We search for the pressure that brings the lattice parameter c of HgPbSe2 (P-6m2) to 16.736 Å, within 0.040 Å, using optB88-vdW calculations in CP2K 2026.2. Calculations are available only at 0, 0.5, 1 and 2 GPa.

The first run, at 0 GPa, gives 17.004 Å. As the value is too high and pressure usually shortens the lattice parameters, the next run uses 1 GPa. The result is 16.546 Å. A straight line through the last two runs reaches the target at about 0.59 GPa. The nearest available setting, 0.5 GPa, gives 16.740 Å. This is within tolerance of the target, 16.736 Å, and the search ends after three runs.

Summary of all runs in order of execution:

| pressure (GPa) | c (Å) |
|---|---|
| 0 | 17.004 |
| 1 | 16.546 |
| 0.5 | 16.740 |